## Adjusting the mean nearest-neighbour distance of SiGeO4 (Cmmm) by biaxial strain in the (001) plane

The question for SiGeO4 (Cmmm) is at which biaxial strain in the (001) plane its mean nearest-neighbour distance reaches 1.833 Å, within 0.001 Å. We answer it with PBE calculations in VASP. Runs exist for -1.5, -0.75, 0, +0.75 and +1.5 % and for no other settings, so the question has to be answered on this grid.

A first calculation at 0 % yields 1.823 Å.

As stretching a crystal usually moves its atoms apart, and the present value is too low, the search moves towards +1.5 %. With this setting we obtain 1.833 Å.

This agrees with the target within the tolerance, which concludes the search.